The share of Sc replaced by Mg at which the density of Sc (hcp) equals 2.055 g/cm³, to within 0.080 g/cm³, is found by calculations in VASP with LDA. The calculations are restricted to the settings 0, 12.5, 50, 75 and 100 %.

The first run, at 50 %, gives 2.648 g/cm³.

Too high, direction unknown. Second run at 0 %: 3.311 g/cm³.

From the last two runs, a straight line puts the target near 95 %. Taking the closest setting, 100 %, gives 1.859 g/cm³.

A line through the last two points meets the target at about 87 %. The run at 75 %, the nearest setting, yields 2.271 g/cm³.

Result: no setting is within the tolerance. The target 2.055 g/cm³ is bracketed by the neighbours 75 % and 100 %, but both miss it. Closest: 100 %, with 1.859 g/cm³. Linear estimate for the target: about 88 %.